**Selecting from crystals of space group P3m1 that contain sulfur by density**

Calculations with LDA in CP2K were run on 14 crystals of space group P3m1 that contain sulfur, one at a time, to find one whose density reached 4.517 g/cm³ within 0.200 g/cm³. Before the runs, the mean atomic mass of all candidates was available, as follows.

```
candidate    mean atomic mass (u)
Mg4TeSeS2                      46
Ga8Te3Se3S2                    78
Mo4Te3Se3S2                    89
Hg6Te2Se3S                    144
TiSeS                          53
Mo4Se5S3                       73
In4Se3S                        91
Zn2Hg2SeS3                     88
MgZn3SeS3                      49
Cd6Te2Se3S                    100
Zn3CdS4                        55
Zn6Te2Se3S                     76
Cd2Hg2SeS3                    100
Bi4SeS                        158
```

Earlier results for crystals of space group P3m1 that contain sulfur showed that those with a higher mean atomic mass mostly had a higher density. This guided the choice of candidates. The first crystal calculated was In4Se3S, with a result of 5.474 g/cm³. To bring the value down toward the target, a lower mean atomic mass was tried: Mo4Se5S3, at 73 u, which gave 6.503 g/cm³. For Mo4Se5S3, the result moved away from the target, against the expected trend. The mean atomic mass alone did not settle it. The search was continued. Result too high. Moved to a lower mean atomic mass with Mg4TeSeS2 (46 u): 2.971 g/cm³. Fitting a straight line to the last two results pointed to a mean atomic mass of about 58 u. Next was Zn3CdS4, with 55 u, the nearest available. Result: 4.531 g/cm³. Its result lay within the tolerance, so this was the crystal looked for. The search ended after four runs.